## Biaxial strain in the (110) plane as a control on the volume per atom of CdTe (zinc blende)

Which biaxial strain in the (110) plane gives CdTe (zinc blende) a volume per atom of 34.108 Å³, within 0.040 Å³, is the question here, and calculations with PET-OMAD-S in UPET settle it. We restrict the runs to -1, -0.5, 0, +0.5 and +1 %, and no intermediate settings are computed.

A first run at 0 % returns 34.267 Å³. The value so far is too high. Since stretching a crystal usually gives it more volume, the search moves to −1 %, which gives 33.907 Å³. The linear estimate from the last two runs points to about −0.44 %. We run the nearest available setting, −0.5 %, and obtain 34.090 Å³. This meets the target of 34.108 Å³ within the tolerance, so no further runs are needed.